The task is to find the biaxial strain in the (001) plane at which V2O5 (P2_1/m) has a minimum optical phonon frequency of 94 cm⁻¹, to within 1 cm⁻¹. Calculations with r2SCAN+D3(BJ), performed in the unnamed code, provide the answer. Calculations can be carried out only at the following settings: -2.4, -1.2, 0, +1.2 and +2.4 %.

Starting at -1.2 %, the value comes out as 101 cm⁻¹.

Too high so far. To find out which way the value moves, we try +1.2 % and obtain 94 cm⁻¹. The result falls within the tolerance, and the search stops after two runs.